### Screening crystals that contain oxygen for a target maximum atomic spin moment

We search 9 crystals that contain oxygen for a maximum atomic spin moment of 3.152 μB, within 0.100 μB, with one PBEsol calculation in VASP 6.6.1 per candidate.

From earlier calculations, the candidates have the following densities of states near the Fermi level.

| candidate | structure | DOS within 0.2 eV of the Fermi level (states/eV per atom) |
|---|---|---|
| Y2Co2S3O3 | P-4m2 | 0.65 |
| SrCaMn2O5 | Pmmm | 0.13 |
| TiAl3O6 | R3 | 0.48 |
| TaRuSn2O6 | Pmm2 | 0.31 |
| Sr2MnO3 | Immm | 0.19 |
| Sr2CrPbO6 | Fm-3m | 0.51 |
| Cr2CdSiO6 | P-3m1 | 0.43 |
| Na5NiSO2 | P4/mmm | 0.61 |
| MgCd2CuO4 | R3m | 0.44 |

For crystals that contain oxygen, earlier results indicate that the maximum atomic spin moment is mostly smaller where the density of states near the Fermi level is higher. This guides the choice. TaRuSn2O6 comes first and gives 0.475 μB. A lower density of states near the Fermi level should raise the result, so SrCaMn2O5 (0.13 states/eV per atom) is calculated next, giving 3.170 μB. This is the crystal sought, and the search ends.